### Matching a required density among crystals of space group Pm-3m

Among 12 crystals of space group Pm-3m, one with a density of 4.269 g/cm³ to within 0.200 g/cm³ is sought. Each candidate in turn is calculated with PET-MAD-S 1.6 in UPET 0.3.1.

The following table gives the known mean atomic mass of every candidate.

| candidate | mean atomic mass (u) |
|---|---|
| Se | 79 |
| Sr3SbN | 80 |
| Sr3BiN | 97 |
| Ca3MgS4 | 34 |
| Ti3AlN | 37 |
| AlCo3C | 43 |
| Sr3AsN | 70 |
| Ca3SnO | 51 |
| Ca3PbF8 | 40 |
| GeSn3Te4 | 117 |
| K4BrCl3 | 43 |
| Lu4Sb3P | 137 |

Earlier results for crystals of space group Pm-3m show that those with a higher mean atomic mass mostly have a higher density. This relation guides the choice among the candidates.

First, Sr3BiN is calculated. Its density comes out as 5.669 g/cm³. This is too high, so a crystal with a lower mean atomic mass comes next: Sr3AsN, with a mean atomic mass of 70 u. It gives 4.452 g/cm³. This crystal is therefore the one sought, and the search ends.